The aim is to find, by calculation with PET-OMat-S+D3(BJ) in UPET, the strain along [100] under uniaxial stress for which the transverse strain of SiGeSnN4 (Pm) equals 0.119 % within 0.020 %. Calculations are available at -1, -0.5, +0.5 and +1 % and at no other settings.

The first run, at +1 %, gives -0.222 %. With the current result too low, the next step follows from the fact that a crystal that is stretched in one direction usually shrinks across it. That step is +0.5 %, and its value is -0.064 %. A linear estimate from the last two results puts the target near -0.08 %. The closest setting that can be used is -0.5 %, where the result is 0.116 %. With this result inside the tolerance, the search stops here, having taken three runs.